## Search over strain along [100] under uniaxial stress for a chosen uniaxial stress of Ni3PtSi3Ge (Pm)

The task is to find the strain along [100] under uniaxial stress at which the uniaxial stress of Ni3PtSi3Ge (Pm) reaches 1.266 GPa, within 0.300 GPa. Each run is a SevenNet-l3i5 calculation in SevenNet. Calculations can be performed at -3, -1.5, +1.5 and +3 % only.

The initial run is made at −1.5 % and gives −1.570 GPa. The result is too low, and because more stretching needs more tensile stress, the search moves to +1.5 %. This run gives 1.323 GPa. This value is close enough to the target, and the search stops here. By interpolation, the setting for exactly 1.266 GPa is about +1.44 %.